### ReTeS (F-43m): uniaxial stress as controlled by strain along [110] under uniaxial stress

Using r2SCAN in the unnamed code, the strain along [110] under uniaxial stress was adjusted from run to run to bring the uniaxial stress of ReTeS (F-43m) to -4.1 GPa, within 0.4 GPa. The available settings are limited to -3, -1.5, +1.5 and +3 %.

A first calculation at +3 % returns 3.3 GPa.

It is known that more stretching needs more tensile stress. As the value at this point was too high, +1.5 % was chosen next and returned 1.8 GPa.

A straight line through the last two runs reaches the target at about -4.4 %. The nearest available setting is -3 %, which gives -4.1 GPa.

This is within the tolerance of the target, so the search ends here.

The following table sets out each of these runs in turn, from first to last.

| strain (%) | uniaxial stress (GPa) |
|---|---|
| 3 | 3.3 |
| 1.5 | 1.8 |
| -3 | -4.1 |